We look for a crystal with a shear modulus of 79 GPa, within 4 GPa, among 11 crystals that contain cobalt, calculating one candidate after another with PET-OMat-S in UPET 0.3.1. Previous calculations supply the volume per atom of all the candidates, gathered in the table below.

```
candidate           volume per atom (Å³)
ZrCo3P2 (P6/mmm)                   12.49
Fe9CoPt2 (P4/mmm)                  12.60
Co4Pt5 (I4/mmm)                    13.73
Ga3CoCu (P3m1)                     14.54
Co4RuSi10 (I4/mmm)                 13.32
FeCoB2 (Pmn2_1)                     7.86
TaCo4Ir2W (Amm2)                   12.99
FeCoN (Pmn2_1)                      9.14
FeCo2Au4 (R-3m)                    15.42
TiTaAlCo (Pmmm)                    14.90
Fe2Co3Ni3 (Pmmm)                   11.00
```

Looking at earlier results for crystals that contain cobalt, a larger volume per atom generally comes with a lower shear modulus. This trend, limited to crystals that contain cobalt, shapes the search. First up is FeCoN: its shear modulus comes out at 102 GPa. Too high, so we turn to a larger volume per atom, choosing Fe2Co3Ni3 (11.00 Å³), which gives 88 GPa. Joining the last two results with a straight line gives a volume per atom of about 12.20 Å³ for the target, and among the remaining crystals ZrCo3P2 (12.49 Å³) lies nearest. Its result is 77 GPa. That settles it: this is the crystal that meets the target of 79 GPa.